### Finding a wanted degree of spin polarisation near the Fermi level among crystals that contain sulfur

The task is to identify, from 13 crystals that contain sulfur, a crystal whose degree of spin polarisation near the Fermi level equals 85.9 % within 3.0 %. I proceed candidate by candidate, calculating the degree of spin polarisation near the Fermi level with LAK in VASP 6.6.1. The crystal structures used here had previously been relaxed with PBE. The table below gives the mean atomic mass of every candidate, which was known before the search began.

| candidate | mean atomic mass (u) |
|---|---|
| TaCrS2O2 (Cmmm) | 55 |
| LaVSO2 (P4/mmm) | 51 |
| NbMn2AlS6 (R3) | 42 |
| Sr2TiMoS6 (I4/m) | 51 |
| MnCuS2 (R-3m) | 46 |
| VCrS2O2 (Cmmm) | 33 |
| TbS (rock salt) | 95 |
| PrTiSO2 (P4/mmm) | 51 |
| Ti3Pb3S2O2 (C2) | 86 |
| Sc2MnS4Cl2 (I4/mmm) | 38 |
| LaFeSO2 (P4/mmm) | 52 |
| NaLiMn2S4 (Pm) | 34 |
| Cr3S4 (C2/m) | 41 |

Earlier results for crystals that contain sulfur show that those with a higher mean atomic mass mostly have a lower degree of spin polarisation near the Fermi level. I use this to guide the choice of the next candidate.

1. The first candidate is PrTiSO2, with a degree of spin polarisation near the Fermi level of 68.0 %.
2. The result is below the target. Moving to a lower mean atomic mass, I took Cr3S4, at 41 u, which gives 86.4 %.

This is the crystal I was looking for, so the search ends here, after two runs.